This section finds, by PBEsol calculations in Quantum ESPRESSO 7.5, the strain along [0001] under uniaxial stress at which the mean nearest-neighbour distance of AlInCu2O4 (R-3m) comes within 0.0020 Å of 1.9217 Å. Calculations are available only at 0, +1, +2 and +3 %.

Starting at +2 %, the value obtained is 1.9117 Å.

It is known that stretching a crystal usually moves its atoms apart. As the value so far is too low, the search continued with +3 %. The result was 1.9226 Å. This satisfies the tolerance for the target value 1.9217 Å, and the search ends after two runs.